## Finding the pressure that sets the mean nearest-neighbour distance of NbFeSb (half-Heusler)

This search finds the pressure for which the mean nearest-neighbour distance of NbFeSb (half-Heusler) equals 2.5079 Å within 0.0020 Å. Calculations: LDA, ABINIT 10.8.3. The available settings are 0, 3, 6 and 12 GPa. No other settings can be run.

Starting at 0 GPa yields 2.5320 Å. The value so far is too high. Since pressure usually brings the atoms closer together, the next setting is 3 GPa. It gives 2.5194 Å.

From the last two runs, a straight line hits the target at roughly 5.7 GPa. At 6 GPa, the closest setting, the result is 2.5076 Å. The value is close enough. The search ends after three runs.